The following question is considered: at which biaxial strain in the (100) plane is a density of 4.834 g/cm³ obtained for ZnCdSi2As4 (I-4), within 0.008 g/cm³? It is answered by calculations with r2SCAN in the unnamed code. The settings open to calculation are restricted to -1, 0, +1 and +2 %.

The search is begun at 0 %, where 4.880 g/cm³ is obtained. Because the current result is too high and stretching a crystal usually lowers its density, the search proceeds to +1 %. The value found there is 4.830 g/cm³. This is within the tolerance, and the search ends. By interpolation between the calculated points, exactly 4.834 g/cm³ would be obtained at about +0.92 %.